Matching a target ionisation energy within a set of films that contain gallium

We searched 11 films that contain gallium for an ionisation energy of 7.297 eV (within 0.080 eV). The ionisation energy of each candidate was computed in turn with SCAN in VASP. Structural relaxation was carried out separately, with r2SCAN, ahead of these calculations.

The following table collects the band gap for each candidate, as obtained in earlier calculations.

| candidate | crystal structure | film | band gap (eV) |
|---|---|---|---|
| LiGaO2(010) | Pna2_1 | 9.6 Å | 3.3 |
| Al2GaSb3(11-20) | P3m1 | 4.3 Å | 1.5 |
| AlGa2Sb2As(11-20) | P3m1 | 4.2 Å | 1.5 |
| Al3Ga2As5(11-20) | R3m | 8.0 Å | 1.4 |
| Sr2TaGaO6(100) | I4/m | 11.1 Å | 3.7 |
| GaAs(110) | zinc blende | 10.0 Å | 1.0 |
| GaAlAs2(100) | Pmn2_1 | 6.0 Å | 0.6 |
| GaInSb2(11-20) | R3m | 9.1 Å | 0.7 |
| AlGa2Sb3(11-20) | P3m1 | 8.8 Å | 0.8 |
| Ga2O3(0001) | R-3c | 6.7 Å | 3.6 |
| AgGaS2(110) | I-42d | 4.1 Å | 2.9 |

Among films that contain gallium, a larger band gap has mostly gone together with a higher ionisation energy in earlier results. This trend guides which candidate we try next.

1. We begin with Al2GaSb3(11-20), whose ionisation energy comes out at 5.221 eV.
2. Being below the target, this calls for a candidate with a larger band gap. Ga2O3(0001), at 3.6 eV, gives 7.300 eV.

That result lies within the tolerance, which makes this crystal the one sought. The search took two runs in total.